Among 9 crystals of space group P3m1, which one comes to an effective hole mass of 0.352 mₑ, within 0.030 mₑ? To find out, PBE+D3 calculations are run in VASP, one crystal at a time. Structural relaxation was done first, with PBE+D3(BJ), and the calculations here were run on the resulting structures.

The table below collects the band gap for every candidate, as found in earlier calculations.

```
candidate,band gap (eV)
ZnCd3Br2Cl6,2.866
Al4Te2SeS,0.880
SnSeS,0.749
Ga4TeSe2S,0.335
Zn3CdBr2Cl6,3.108
Ga4SeS3,1.327
GaInSeS,0.686
GaIn3Se4,0.350
In4Se3S,0.397
```

In previous results for crystals of space group P3m1, the effective hole mass is mostly larger when the band gap is larger. That trend guides which candidate to try.

1. The first candidate is Zn3CdBr2Cl6, with an effective hole mass of 0.895 mₑ.
2. Too high, so a smaller band gap is wanted next. Ga4SeS3, with 1.327 eV, gives 0.346 mₑ.

So this crystal meets the target 0.352 mₑ, and no further candidates need to be checked.